Crystals of two elements screened for volume per atom

Among 9 crystals of two elements, I searched for one with a volume per atom of 14.28 Å³, within 0.50 Å³. The calculations used PBE in VASP, one candidate per run.

For all candidates, the mean atomic mass is known beforehand:

```json
[
  {"candidate": "Cr2Cd", "structure": "antifluorite", "mean atomic mass (u)": 72.13},
  {"candidate": "Ca3Si", "structure": "Cu3Au type", "mean atomic mass (u)": 37.08},
  {"candidate": "RhIr2", "structure": "P-6m2", "mean atomic mass (u)": 162.45},
  {"candidate": "Be3Ga", "structure": "Cu3Au type", "mean atomic mass (u)": 24.19},
  {"candidate": "SnAs2", "structure": "R-3m", "mean atomic mass (u)": 89.52},
  {"candidate": "BeH3", "structure": "Pm-3n", "mean atomic mass (u)": 3.01},
  {"candidate": "NaB4", "structure": "P4mm", "mean atomic mass (u)": 13.25},
  {"candidate": "AgPd", "structure": "WC type", "mean atomic mass (u)": 107.15},
  {"candidate": "Zr2F3", "structure": "R32", "mean atomic mass (u)": 47.89}
]
```

For crystals of two elements, earlier results link the two properties. Those with a higher mean atomic mass mostly have a larger volume per atom. I picked candidates on that basis. The search began with Cr2Cd. That gives 22.86 Å³. The result is above the target. I moved to a crystal with a lower mean atomic mass, NaB4 with 13.25 u. It comes out at 12.44 Å³. The linear estimate from the last two results points to a mean atomic mass near 23.65 u. The closest remaining candidate is Be3Ga, with 24.19 u. Its result is 10.56 Å³. Be3Ga took the result further from the target. That shows the mean atomic mass is only a rough guide. Next is Zr2F3, whose mean atomic mass of 47.89 u is higher. Its result is 13.96 Å³. That settles it, after four runs in total.